## Finding the thickness of a film with (010) faces at which GaInAsP (Cm) reaches a target ionisation energy

In this protocol the thickness of a film with (010) faces is varied until the ionisation energy of GaInAsP (Cm), calculated with HSE06@PBE in GPAW 26.7.0, matches 5.70 eV within 0.01 eV. The structures used here were not relaxed in the present calculations but had previously been relaxed with PBE. Runs are available at 4.1, 6.2, 8.3 and 10.3 Å and at no other setting.

The search opens with a run at 8.3 Å, which gives 5.46 eV. This value is too low, and since a single run does not show which way to go, a second run is made at 6.2 Å. It gives 5.47 eV. The change moved the value toward the target without reaching it. The next run is therefore made further on, at 4.1 Å, and yields 5.70 eV. With this value inside the tolerance, the search is complete after three runs.